## Adjusting the share of Ga replaced by Hg to set the maximum gap near the Fermi level of Ga2AsP (P-4m2)

Using r2SCAN in VASP 6.6.1, we look for the share of Ga replaced by Hg that gives Ga2AsP (P-4m2) a maximum gap near the Fermi level of 0.466 eV, within 0.060 eV. Only a discrete set of settings can be examined here, namely 0, 5, 12.5 and 25 %.

Starting at 0 %, we find 1.546 eV.

The first run used a setting at one end of the available range, and its value came out too high. Only the settings on one side of it therefore remain, and the next is 5 %, which gives 1.352 eV.

A straight line through the last two runs reaches the target at about 27.8 %. The nearest setting available is 25 %, which gives 0.443 eV.

This is close enough to the target, and no further run is needed.

The following table summarizes the runs just described, listed in the order in which they were made.

| share replaced (%) | max. gap near the Fermi level (eV) |
|---|---|
| 0 | 1.546 |
| 5 | 1.352 |
| 25 | 0.443 |